MACE-MPA-0 calculations in MACE, one candidate at a time, seek a longitudinal speed of sound of 2.5 km/s (within 0.1 km/s) among 10 crystals that contain bismuth. For each candidate, the mean nearest-neighbour distance from earlier calculations is as follows.

| candidate | structure | mean nearest-neighbour distance (Å) |
|---|---|---|
| LuIn2BiO6 | P-3m1 | 2.17 |
| In2Ag3BiO6 | C2/m | 2.16 |
| LaPbBi2 | P4/mmm | 3.50 |
| NiSnBi2O6 | R3 | 2.12 |
| ZnSiBi2O6 | R3 | 1.96 |
| AgAu3Bi4O8 | Imm2 | 2.11 |
| CsNa2Bi | Heusler | 3.58 |
| Cr2BiSbO6 | R3 | 2.10 |
| YAl2BiO6 | P-3m1 | 1.96 |
| Ba2BiPO6 | Fm-3m | 2.07 |

Among crystals that contain bismuth, those with a larger mean nearest-neighbour distance have mostly had a lower longitudinal speed of sound in earlier results, and the choice of candidates follows this.

1. For In2Ag3BiO6, the first candidate, the longitudinal speed of sound is 4.2 km/s.
2. Since the value is too high, the search moves to a larger mean nearest-neighbour distance: LaPbBi2 (3.50 Å), giving 2.5 km/s.

The result is within the tolerance, and this crystal is the one sought.